## Search of crystals that contain nickel for a wanted formation energy

To find a crystal among 13 crystals that contain nickel with a formation energy of 0.41 eV/atom (within 0.03 eV/atom), I calculated candidates one at a time using LDA in SIESTA 5.4.2.

Below is the mean atomic mass of each candidate, which is known in advance.

| candidate | structure | mean atomic mass (u) |
|---|---|---|
| NiPtGe2 | P2_1/m | 99.8 |
| NiSi | P4/mmm | 43.4 |
| Fe3Co2Ni2W | Cmm2 | 73.3 |
| TiNiGe2 | Pmn2_1 | 63.0 |
| Y3Al3NiPd2 | P-6 | 68.8 |
| NiCu2Ag | P4/mmm | 73.4 |
| LiNi3Cu3Sn | Amm2 | 61.5 |
| NiRuGe | P6_3/mmc | 77.5 |
| NiAu | P6/mmm | 127.8 |
| Co2Ni3Si10 | R-3m | 38.3 |
| In2NiAg | P2/m | 99.1 |
| NiAu | R-3m | 127.8 |
| NiAgPdSn | P3m1 | 97.9 |

To pick the next candidate, it helps that earlier results for crystals that contain nickel show the formation energy mostly rising with the mean atomic mass: a higher mean atomic mass tends to mean a higher formation energy. Starting with NiCu2Ag, the result is 0.16 eV/atom. With the last result too low, NiAgPdSn follows (mean atomic mass 97.9 u, which is higher), and it gives 0.13 eV/atom. That moved away from the target for NiAgPdSn, so the rule based on mean atomic mass clearly has limits. With the last result too low, NiAu (P6/mmm) follows (mean atomic mass 127.8 u, which is higher), and it gives 0.40 eV/atom. Close enough: this is the crystal that was wanted.